# Band gap among crystals that contain phosphorus

This entry searches 16 crystals that contain phosphorus for a band gap of 0.39 eV, allowing a deviation of 0.07 eV. Each candidate is calculated separately with PBE+D3(BJ) in SIESTA 5.4.2. As a guide, the table below gives the mean atomic mass, which is known for every candidate:

```
candidate          mean atomic mass (u)
GaInAsP (Pmm2)                     72.6
Ga2SbP (P-4m2)                     73.0
Al6SbAsP4 (Cm)                     40.2
GeP (C2/m)                         51.8
GaAlP2 (P3m1)                      39.7
AlGa2InP4 (I-42m)                  50.6
Al4As3P (Pm)                       45.5
In4Sb2AsP (I-4)                   101.1
AlBP2 (P-4m2)                      24.9
In4SbAsP2 (P-42m)                  89.7
Al2AsP (R3m)                       40.0
Al2Ga2As3P (Cm)                    56.1
MgCd2AsP (P3m1)                    71.0
In5As4P (R3m)                      90.5
Al3InP4 (P-43m)                    40.0
GaP (zinc blende)                  50.3
```

The choice follows a trend seen in earlier results for crystals that contain phosphorus, in which a higher mean atomic mass mostly goes with a smaller band gap.

The first candidate is Al4As3P, for which the band gap comes out as 1.69 eV. Since the value is too high, In5As4P is calculated next, its mean atomic mass (90.5 u) being higher. The result is 0.00 eV. A straight line through the last two results places the target at a mean atomic mass of about 80.1 u. Of the remaining candidates, Ga2SbP comes nearest (73.0 u), and it gives 0.18 eV. A straight line through the preceding two results points to a mean atomic mass of about 52.6 u. The candidate nearest this value is GeP (51.8 u), for which 0.36 eV is obtained. This value agrees with the target of 0.39 eV within the tolerance, so this crystal is the one sought.